Goal: find the biaxial strain in the (001) plane that brings the Drude plasma energy of YSe (rock salt) to 6.315 eV within 0.020 eV, using PBEsol calculations in the unnamed plane-wave code. Runs are available only at -2, -1, 0, +1 and +2 %.

The first run, at 0 %, gives 6.529 eV. The result lies above the target. To see which way the value moves, I made a second run at +1 %. It comes out at 6.423 eV. From the last two runs, a linear estimate points to about +2.0 %, so I chose +2 % as the nearest available setting. It gives 6.319 eV. The result is within tolerance of the target, so no further runs are needed. Total: three runs.